The task is to find, among 15 crystals that contain cobalt, a crystal whose volume per atom is 13.57 Å³ to within 0.20 Å³. Each candidate is calculated separately using VASP 6.6.1 with PBE.

The following table lists the known mean atomic mass for each candidate.

| candidate | mean atomic mass (u) |
|---|---|
| Sr3Fe2CoO6 (P4/mmm) | 44.12 |
| Tb2Co3Ge5 (C2/c) | 85.78 |
| Co9S8 (Fm-3m) | 46.29 |
| Fe8Co5Ni3 (P2/m) | 57.34 |
| InCo2Sb (P-6m2) | 88.61 |
| AlCoCu (Pm) | 49.82 |
| Li2DyCo (P-43m) | 58.83 |
| La2TiCrCo15 (R3m) | 66.40 |
| Mn2AlIn3Co2 (Fmmm) | 74.90 |
| ZrNb2Co9 (I4/mmm) | 67.29 |
| CoPtRuSi6 (Cmmm) | 58.18 |
| Sr2Ga3Co (P6_3/mmc) | 73.89 |
| CoBiO3 (P4mm) | 63.18 |
| Co2NiSiGe (P-6m2) | 55.45 |
| VCo2Sn (Heusler) | 71.88 |

Among crystals that contain cobalt, earlier results show that a higher mean atomic mass mostly goes with a larger volume per atom. I let this guide which candidate to try. First I calculated La2TiCrCo15, and the volume per atom is 13.29 Å³. The value is too low. So the next pick is ZrNb2Co9, whose mean atomic mass is higher, at 67.29 u. It gives 12.64 Å³. Against the rule of thumb, ZrNb2Co9 took the result further from the target. The mean atomic mass is clearly not the only factor, and the search goes on. Since the result is too low, I moved to Sr2Ga3Co, whose mean atomic mass is higher at 73.89 u. The result is 21.76 Å³. From a linear estimate over the last two runs, the mean atomic mass should be about 67.96 u. The closest remaining candidate is VCo2Sn at 71.88 u, which gives 13.62 Å³. This is the crystal I was looking for, so the search ends after four runs.